Question: what strain along [010] under uniaxial stress gives FeCuPt2 (Pmmm) a uniaxial stress of −1.489 GPa, within 0.300 GPa? Runs at several settings with PBEsol in GPAW answer it. The calculations are limited to -2, -1, +1 and +2 %, and no other settings are possible.

We start at −2 % and obtain −3.148 GPa. So far the result is too low. From physics we know that more stretching needs more tensile stress. Following that, the next run is at +1 %, which gives 1.662 GPa. From the last two results, a straight line meets the target at roughly −1.0 %. The run at −1 %, the closest available, gives −1.616 GPa. Since this lies within the tolerance, the setting is accepted and the search ends.

The runs made so far are gathered in the following table, in order.

<table>
<tr><th>strain (%)</th><th>uniaxial stress (GPa)</th></tr>
<tr><td>−2</td><td>−3.148</td></tr>
<tr><td>1</td><td>1.662</td></tr>
<tr><td>−1</td><td>−1.616</td></tr>
</table>